Which of 9 crystals of three elements has a maximum zone-centre phonon frequency without LO shift of 425 cm⁻¹, within 8 cm⁻¹? The maximum zone-centre phonon frequency without LO shift is calculated for one candidate at a time with SevenNet-l3i5 in SevenNet.

Below, each candidate is listed with its mean atomic mass, which is known beforehand.

\begin{tabular}{lr}
\hline
candidate & mean atomic mass (u) \\
\hline
CeGa2Ir2 (I4/mmm) & 133 \\
TaPd3Rh5 (Imm2) & 113 \\
CrSiPb (C2) & 96 \\
Sr4Bi2O (I4/mmm) & 112 \\
MgScGe (P6\_3/mmc) & 47 \\
Al3Cu2Rh (Fmm2) & 52 \\
HgHF (P4/nmm) & 74 \\
TiGaCu6 (P4/mmm) & 62 \\
Co5Au4Sn3 (P3m1) & 120 \\
\hline
\end{tabular}

The choice is guided by a trend seen in earlier results for crystals of three elements: those with a higher mean atomic mass mostly show a lower maximum zone-centre phonon frequency without LO shift.

The search starts with CeGa2Ir2, whose maximum zone-centre phonon frequency without LO shift comes out as 240 cm⁻¹. Too low, so CrSiPb is tried next, with a lower mean atomic mass of 96 u. Its result is 425 cm⁻¹. This crystal is the one that was looked for, so the search ends after two runs.